Sought: the pressure that gives RbK2BiCl6 (Fm-3m) a volume per atom of 33.6 Å³ ± 0.3 Å³. Method: optB88-vdW. Program: SIESTA 5.4.2. Calculations are available only at 0, 1.5, 3 and 4.5 GPa.

Starting at 0 GPa, the value obtained is 37.5 Å³.

It is known that pressure lowers the volume per atom. As the value so far is too high, the search continued with 1.5 GPa. The result was 35.2 Å³.

The straight line through the previous two results meets the target at roughly 2.5 GPa, so the next run is at 3 GPa, the closest setting available. It gives 33.4 Å³.

This is within the tolerance of the target, and the search ends.